### Finding a wanted density of states near the Fermi level among crystals that contain tantalum

Using PBEsol in CP2K 2026.2, I calculate the density of states near the Fermi level of one candidate at a time until one of 12 crystals that contain tantalum reaches 0.35 states/eV per atom, within 0.01 states/eV per atom. The crystal structures used here had already been relaxed with r2SCAN.

The following list shows the mean atomic mass of all candidates, which is available before the search begins.

```
candidate         mean atomic mass (u)
TaRu2 (P6_422)                     128
TaSi3C4 (P3m1)                      39
TiTaCN (P4/mmm)                     64
TiTaSi4 (Amm2)                      57
TaNb3N4 (C2/m)                      64
TiTaNb2N4 (P3m1)                    59
Ti2Ta2NbC5 (R3m)                    61
TaVMo2P4 (Pmm2)                     68
Ta2CN (P3m1)                        97
TiTaIrMo (F-43m)                   129
TiTaVSi6 (P2)                       50
TaCrMo2P4 (Pmm2)                    69
```

Within crystals that contain tantalum, the earlier data show that a higher mean atomic mass usually means a higher density of states near the Fermi level. This guides which crystal I look at next. I begin the search with TaVMo2P4 and obtain a density of states near the Fermi level of 0.45 states/eV per atom. The result lies above the target. Next I take TiTaNb2N4, with a lower mean atomic mass of 59 u, and obtain 0.26 states/eV per atom. That is too low, so I turn to a crystal with a higher mean atomic mass: TiTaCN, whose mean atomic mass is 64 u. It gives 0.34 states/eV per atom. So this is the crystal the search was after, and I stop here.